To find where the mean nearest-neighbour distance of SiGe (zinc blende) comes to 2.3904 Å, within 0.0010 Å, we vary the biaxial strain in the (001) plane and calculate each setting with PET-OMAD-S in UPET. Only the settings -2.25, -1.5, -0.75 and 0 % are available for calculation.

The search opens at 0 % with a result of 2.3969 Å. The value so far is too high. Since stretching a crystal usually moves its atoms apart, the next run moves to −1.5 %, which gives 2.3837 Å. A linear estimate places the target around −0.74 %. We take the nearest setting, −0.75 %, and obtain 2.3903 Å. This one is within the tolerance, and the search finishes.